Of 14 crystals that contain calcium, we looked for one with an effective hole mass of 2.016 mₑ to within 0.070 mₑ, calculating the effective hole mass with r2SCAN in GPAW 26.7.0 for one candidate at a time.

From earlier calculations, the candidates had the following values of minimum direct gap:

```
candidate              minimum direct gap (eV)
CaZnO2 (P-6m2)                           1.744
CaHfAl2O6 (R32)                          4.468
CaZrO3 (P4mm)                            4.527
Ca3SeS2 (P-6m2)                          3.014
CaS (rock salt)                          3.662
CaSnN2 (R-3m)                            1.390
CaMgGe (half-Heusler)                    1.486
Ca2AuN (Heusler)                         0.780
CaMg2N2 (P-3m1)                          2.767
CaSe (rock salt)                         3.480
SrCaPCl (P4/mmm)                         0.457
CaHgC2O6 (R-3)                           3.468
CaO2 (I4/mmm)                            3.718
CaZr2PbO6 (I-42m)                        3.793
```

We relied on a trend seen earlier for crystals that contain calcium, where those with a larger minimum direct gap mostly also had a larger effective hole mass. The search began with CaMgGe, at 0.964 mₑ. This was too low, so the next candidate had a larger minimum direct gap: CaO2, at 3.718 eV. It gave 2.001 mₑ. This was the crystal the search had been looking for, found after two runs.